Goal: a mean nearest-neighbour distance of 2.65 Å for CaSi (Cmcm), within 0.01 Å, by tuning the thickness of a film with (100) faces. Calculations: PBEsol in VASP. The settings open to me are 4.5, 6.7, 9 and 11.2 Å, and nothing else.

I started at 11.2 Å and got 2.73 Å.

My starting point was already at the end of the range, and the result there was too high. That leaves only one direction to go, so the next run was 9 Å, which gave 2.72 Å.

The last step went the right way but not far enough, so I went further, to 6.7 Å. It gives 2.71 Å.

Right direction, not far enough. Next is 4.5 Å, further on, which gives 2.65 Å.

That matches 2.65 Å within tolerance. Done.